The task is to find the pressure at which Sn (I4_1/amd) has a density of 7.690 g/cm³, within 0.040 g/cm³. The runs use PBE in VASP. The set of possible settings is fixed. It consists of 0, 2, 4, 6 and 8 GPa.

The search begins at 0 GPa, with a result of 6.960 g/cm³. Because pressure raises the density and the current value is too low, the next setting to try is 2 GPa. This yields 7.225 g/cm³. From the last two runs, a straight line puts the target at about 5.5 GPa. At 6 GPa the value is 7.667 g/cm³. The target was 7.690 g/cm³. This result is within the tolerance, so the search ends.